The question here is which of 12 crystals that contain nitrogen has a volume per atom of 25.27 Å³, within 0.50 Å³. We calculate the volume per atom for one candidate at a time with GFN1-xTB in tblite. Here are the candidates with their known mean atomic mass:

| candidate | mean atomic mass (u) |
|---|---|
| Al6As3P2N (Cm) | 38.6 |
| AlB3P2N2 (P-6m2) | 18.7 |
| In6As5N (P31m) | 89.8 |
| ZrTi7N4 (Amm2) | 40.2 |
| HfTi5C2N2 (C2) | 47.0 |
| B8SbN7 (Fmm2) | 19.1 |
| ZrTi5N6 (C2/m) | 34.6 |
| HfTi7N8 (P2/m) | 39.1 |
| B7SbN8 (Cmm2) | 19.3 |
| Al4Ga3As6N (R3m) | 55.8 |
| Al2Ga2As3N (C2) | 54.0 |
| ZrSi4GeN8 (P1) | 27.7 |

Earlier results for crystals that contain nitrogen show that those with a higher mean atomic mass mostly have a larger volume per atom. We use that to pick the next candidate.

The first candidate is B7SbN8, and its volume per atom comes out as 8.73 Å³. The result is below the target, so we move to a higher mean atomic mass and try In6As5N, at 89.8 u. It gives 25.52 Å³. So this crystal matches within the tolerance, and the search stops here.